The question here is simple: which pressure gives ZnGeAsN (P3m1) a volume per atom of 16.73 Å³, to within 0.07 Å³? We answer it step by step with PBE calculations in Quantum ESPRESSO. You cannot pick any setting you like, though. A run can be carried out at 0, 2.5, 5 and 7.5 GPa only.

A first run at 5 GPa returns 16.33 Å³.

With the value currently too low, we can use the fact that pressure lowers the volume per atom. This points us to 0 GPa, which gives 17.28 Å³.

Using a linear estimate based on the last two runs, the target should lie at about 2.9 GPa. We try 2.5 GPa, the nearest available setting, which gives 16.77 Å³.

That is close enough to the target of 16.73 Å³, and we can stop.